At which biaxial strain in the (0001) plane does the band gap of SiGe (P3m1) reach 0.142 eV, within 0.060 eV? r2SCAN calculations in GPAW answer this. Only the settings 0, +1.5, +3 and +4.5 % can be computed.

A first calculation at 0 % returns 0.695 eV. The opening run, at an extreme setting, gave too high a value. That leaves settings on a single side. Next is +1.5 %, with a result of 0.684 eV. Still short of the target after a step in the right direction. Going on to +4.5 % gives 0.000 eV. The results at +1.5 % and +4.5 % bracket the target. A run at +3 % gives 0.315 eV. No setting meets the tolerance. The results for +3 % and +4.5 % bracket the target of 0.142 eV, but neither lies within tolerance. The closest is +4.5 %, at 0.000 eV. A straight line between the two results reaches 0.142 eV at about +3.8 %.